At which pressure does WSe2 (P6_3/mmc) attain a band gap of 0.81 eV, within 0.02 eV? PBE calculations in FLEUR MaX-R8.1 address this. Before the present calculations, each structure was relaxed with PBE+D3(BJ). Within this study, simulations are restricted to 0, 1.5, 3 and 6 GPa.

We start at 3 GPa and obtain 0.71 eV. Below target after one run, the search continues at 1.5 GPa, with a result of 0.78 eV.

Further along, at 0 GPa, the result is 0.87 eV. The search ends without a match. Results for 0 GPa and 1.5 GPa, which are adjacent settings, bracket the target of 0.81 eV, but both fall outside the tolerance. Of the two, 1.5 GPa comes closest at 0.78 eV. Linear interpolation places the target near 1.0 GPa.